The aim is to find which of 16 crystals of three elements has a minimum direct gap of 1.145 eV, to within 0.200 eV. The minimum direct gap is calculated for one candidate at a time with PBEsol in GPAW. The crystal structures were relaxed beforehand with PBE.

Known values of mean atomic mass for the candidates are as follows.

| candidate | structure | mean atomic mass (u) |
|---|---|---|
| PdPtF8 | C2 | 45.3 |
| Zn2CdTe3 | P3m1 | 104.3 |
| YScO3 | P6_3/mmc | 36.4 |
| Zn3Te2S | Cm | 80.6 |
| Si5P6O25 | R-3 | 20.2 |
| LiTaO3 | R-3c | 47.2 |
| AlCuS2 | I-42d | 38.7 |
| Zn3Se2S | Imm2 | 64.4 |
| Ba2PbO4 | I4/mmm | 78.0 |
| Al2AsP | P3m1 | 40.0 |
| ZnGeN2 | Pna2_1 | 41.5 |
| CaHF | half-Heusler | 20.0 |
| MgGeO3 | C2/c | 29.0 |
| Na2SeO | P31m | 35.2 |
| BaZrO3 | cubic perovskite | 55.3 |
| TiSiO4 | P2 | 23.3 |

Earlier results for crystals of three elements show that those with a higher mean atomic mass mostly have a smaller minimum direct gap, which guides the choice of candidate.

The first calculation, for Zn2CdTe3, gives a minimum direct gap of 0.653 eV. The result falls short of the target, so a crystal with a lower mean atomic mass is needed. Zn3Te2S, with 80.6 u, gives 0.511 eV. The result for Zn3Te2S moved away from the target, against the rule of thumb, so the mean atomic mass is not all that counts. As the result is too low, the search moves to a lower mean atomic mass, choosing Zn3Se2S (64.4 u). This gives 1.231 eV. With this result the crystal sought has been found, and the search ends.